The ionisation energy across films that contain magnesium and the search for a match

Among 11 films that contain magnesium, we look for one with an ionisation energy of 5.631 eV, within 0.080 eV, calculating the ionisation energy with r2SCAN in the unnamed code for one candidate at a time.

Earlier calculations give the band gap for every candidate, as summarised in the following table.

```
candidate           crystal structure    film  band gap (eV)
Mg2SnO4(100)                     Pbam   7.8 Å            2.3
MgHfIn2O6(11-20)                P-3m1   7.0 Å            2.3
MgSiN2(11-20)                    P3m1   7.7 Å            2.1
Mg2V2O7(110)                     C2/m   5.0 Å            3.2
MgTe(11-20)                 NiAs type   8.4 Å            2.3
MgCd5SeS5(10-10)                 P31m   6.2 Å            2.6
MgSe(11-20)                  wurtzite   4.2 Å            3.7
BaMg2As2(11-20)                 P-3m1  11.2 Å            1.4
MgZn2Cd2Te5(11-20)                R3m   8.9 Å            2.2
MgAlInO4(11-20)                   R3m   5.0 Å            2.2
MgH2(001)                      rutile  13.5 Å            4.0
```

We are guided by earlier results for films that contain magnesium, in which a larger band gap mostly came with a higher ionisation energy.

First in line is BaMg2As2(11-20). Its ionisation energy is 4.079 eV.

The result falls short of the target, which points to a larger band gap. We therefore take MgCd5SeS5(10-10) (2.6 eV) and obtain 6.313 eV.

This is too high, so we turn to a crystal with a smaller band gap: MgSiN2(11-20), whose band gap is 2.1 eV. It gives 4.919 eV.

Since the value is too low, the next candidate should have a larger band gap. We chose Mg2SnO4(100), with 2.3 eV, and found 6.817 eV.

Since the value is too high, the next candidate should have a smaller band gap. We chose MgZn2Cd2Te5(11-20), with 2.2 eV, and found 5.627 eV.

This meets the target of 5.631 eV within the tolerance, so the search ends with this crystal.